We want the share of Te replaced by S at which MgTe (wurtzite) has a lattice parameter b of 7.92 Å, give or take 0.05 Å. The runs below use PET-OMAD-S in UPET. You can't pick an arbitrary value here. Runs are possible only at 0, 25, 50, 75 and 100 %.

The first run, at 25 %, gives 7.64 Å. Too low, but a single run doesn't show the trend. A second run at 75 % gives 7.16 Å. That step went the wrong way, so the next run is on the other side, at 0 %. It gives 7.90 Å. That is within the tolerance, so the search stops here.

To keep things easy to follow, all runs are collected below in the order they were done.

| share replaced (%) | b (Å) |
|---|---|
| 25 | 7.64 |
| 75 | 7.16 |
| 0 | 7.90 |